Locating the biaxial strain in the (0001) plane at which GaIn5N6 (P3m1) reached the desired in-plane stress

For GaIn5N6 (P3m1), the aim was to find the biaxial strain in the (0001) plane at which the in-plane stress came to 7.2 GPa, to within 0.8 GPa. This was done by calculations with PBEsol, using VASP 6.6.1. Only the settings -3, -1.5, +1.5 and +3 % were open to calculation.

The value obtained in the first run, at +1.5 %, was 3.7 GPa.

So far the result had been too low. It is known that more stretching needs more tensile stress. The search therefore moved to +3 %, and this gave 7.0 GPa. Since the value was within the tolerance, the search concluded, having required two runs in all.